Runs with PBEsol in VASP are used to determine the biaxial strain in the (100) plane at which Fe2Co3Pt (Cmmm) has a strain normal to the plane of 1.14 %, within 0.10 %. Calculations are available only at -1.6, -0.8, +0.8 and +1.6 %.

At +1.6 %, the first calculation gives −1.09 %.

At this stage the result is too low. It is known that a crystal that is stretched in a plane usually gets thinner across it, so the search moved to +0.8 %, which gave −0.54 %.

On a linear estimate from the two latest runs, the target lies near −1.64 %. The nearest setting is −1.6 %, giving 1.08 %.

This meets the target within the tolerance, so the search is complete after three runs.